I sought the pressure at which the mean nearest-neighbour distance of AlNi (CsCl type) reaches 2.4936 Å within 0.0020 Å, using PBE calculations in SIESTA 5.4.2. Calculations can be carried out only at the following settings: 0, 2.5, 5 and 7.5 GPa.

I started the search at 0 GPa, which gave 2.5081 Å.

It is known that pressure usually brings the atoms closer together. As my value so far was too high, I moved to 2.5 GPa, where the calculation gave 2.4950 Å.

This is close enough to 2.4936 Å to fall within the tolerance, so no further runs were needed.